Here we want to know what pressure brings the minimum optical phonon frequency of H8C13 (P-1) to 58.60 cm⁻¹, within a tolerance of 1.00 cm⁻¹. Each step is a calculation with r2SCAN+D3(BJ) using the unnamed code. In this tutorial, the only settings we can run are 0, 0.5, 1, 1.5 and 2 GPa.

To begin, a run at 0 GPa yields 41.25 cm⁻¹. With the first run at the end of the range and its value too low, the settings on one side are all that is left. The run with 1 GPa gives 55.86 cm⁻¹. Since the last step helped but did not go far enough, we continue to 1.5 GPa, which yields 58.40 cm⁻¹. Here the result matches the target of 58.60 cm⁻¹ within the tolerance, and the search ends.

To keep track of what we did, the next table gathers each run in the order it was made.

```
pressure (GPa)	min. optical phonon at Γ (cm⁻¹)
0	41.25
1	55.86
1.5	58.40
```